# Tuning the maximum zone-centre phonon frequency without LO shift of Al2SbAs (R3m) through the biaxial strain in the (0001) plane

The question addressed by these PBE calculations in GPAW 26.7.0 is at which biaxial strain in the (0001) plane the maximum zone-centre phonon frequency without LO shift of Al2SbAs (R3m) equals 350.1 cm⁻¹, within a tolerance of 0.5 cm⁻¹. Runs can be performed at -2.4, -1.6, -0.8 and 0 %, and at no settings in between.

Starting from -2.4 %, the first result is 356.9 cm⁻¹. The opening run sat at one end of the available settings, and the value it produced was too high. The remaining candidates all lie on one side, so -0.8 % comes next. Its result is 350.2 cm⁻¹. Since this falls within the tolerance, the search is finished.